Which of 16 crystals of space group I4/mmm has an elastic constant C13 of 254.1 GPa, within 6.0 GPa? The elastic constant C13 is calculated with SevenNet-l3i5 in SevenNet 0.13.0 for one candidate at a time. Earlier calculations give the formation energy of each candidate, listed in the following table.

| candidate | formation energy (eV/atom) |
|---|---|
| Al2Co2Cu | −0.340 |
| PtRhIr2 | 0.008 |
| Cs2RbF3 | −2.681 |
| Cs2RbCl3 | −1.988 |
| Na2PbO2 | −0.966 |
| K2Na2I2O | −1.331 |
| Sr2Ti2P2OF2 | −2.404 |
| Zr5CN4 | −1.568 |
| La2AsO2 | −2.712 |
| Al10CuPt4 | −0.777 |
| Co2Pt3Si10 | −0.485 |
| CeGa2Ir2 | −0.659 |
| Y2ScInN4 | −1.226 |
| Ce2CuO4 | −2.686 |
| Ni9Sn2Sb | −0.193 |
| TaAl2Ni | −0.204 |

For crystals of space group I4/mmm, earlier results indicate that the formation energy and the elastic constant C13 mostly rise together: a higher formation energy tends to accompany a higher elastic constant C13. The choice of candidates follows this. Starting with Cs2RbF3, the elastic constant C13 is found to be 11.4 GPa. This result is too low, so the next candidate has a higher formation energy: PtRhIr2, with 0.008 eV/atom. It gives 253.6 GPa. This is the crystal that was looked for, and the search ends.